The task is to find the biaxial strain in the (001) plane at which SiGe2SnO8 (Pmmm) has an in-plane stress of 6.602 GPa, to within 0.900 GPa. The calculations use rigid-ion Morse in LAMMPS. Only the following settings are available for runs: -1.5, -0.75, +0.75 and +1.5 %.

Starting at +0.75 %, we find 4.918 GPa.

At this stage the value is too low. Physics helps with the next step: more stretching needs more tensile stress. We therefore choose +1.5 %, which gives 9.476 GPa. Between +0.75 % and +1.5 %, which are adjacent settings, the result crosses the target of 6.602 GPa. Neither of them is within the tolerance, however. Of the two, +0.75 % comes closest with 4.918 GPa. Drawing a straight line between the two results, we would expect the target at about +1.03 %.